The question addressed here is what biaxial strain in the (001) plane gives SnSiO4 (P2_1/c) an in-plane stress of -10.878 GPa, within 0.900 GPa. It is answered by a sequence of PET-OMAD-S calculations in UPET. Calculations are available only at the following settings: -2.4, -1.2, +1.2 and +2.4 %.

Starting at -1.2 %, the value obtained is -5.027 GPa. So far the result is too high. It is known that more stretching needs more tensile stress. The search therefore moves to -2.4 %, which yields -10.586 GPa. With this result inside the tolerance, the search is complete after two runs.